The density of states near the Fermi level of crystals that contain palladium and the search for a given value

The question was which of 14 crystals that contain palladium has a density of states near the Fermi level of 0.987 states/eV per atom, within 0.020 states/eV per atom. The density of states near the Fermi level had to be calculated with PBEsol in VASP 6.6.1 for one candidate at a time.

Earlier calculations provide the volume per atom for all of the candidates, which I list here.

```json
[
  {"candidate": "Fe2CoPd5 (P4/mmm)", "volume per atom (Å³)": 13.460},
  {"candidate": "PdF2 (rutile)", "volume per atom (Å³)": 13.354},
  {"candidate": "NiCuPdSb (Pmmm)", "volume per atom (Å³)": 14.166},
  {"candidate": "CoPdSi (P-62m)", "volume per atom (Å³)": 12.230},
  {"candidate": "SrPd2As2 (I4/mmm)", "volume per atom (Å³)": 19.439},
  {"candidate": "PdPtTe4 (P2/m)", "volume per atom (Å³)": 24.084},
  {"candidate": "TiPdGe (P4/nmm)", "volume per atom (Å³)": 15.516},
  {"candidate": "NiAgPdSn (Amm2)", "volume per atom (Å³)": 15.463},
  {"candidate": "NiPd2RuSi2 (P3m1)", "volume per atom (Å³)": 12.961},
  {"candidate": "TiAgPd2 (Heusler)", "volume per atom (Å³)": 15.254},
  {"candidate": "Fe2Ni2Pd3Pt (Amm2)", "volume per atom (Å³)": 13.005},
  {"candidate": "NbPdGe (P4/nmm)", "volume per atom (Å³)": 16.333},
  {"candidate": "AlFeNi3Pd3 (P-4m2)", "volume per atom (Å³)": 12.494},
  {"candidate": "Au3Pd3Sn2 (Pmm2)", "volume per atom (Å³)": 16.937}
]
```

The search was guided by a trend seen in earlier results for crystals that contain palladium, namely that a larger volume per atom mostly comes with a lower density of states near the Fermi level. I began with PdPtTe4, whose density of states near the Fermi level came out as 0.451 states/eV per atom. The result being too low, the next candidate was TiAgPd2, which has a smaller volume per atom (15.254 Å³). It gave 0.996 states/eV per atom. This is the crystal I was looking for, so the search ends here.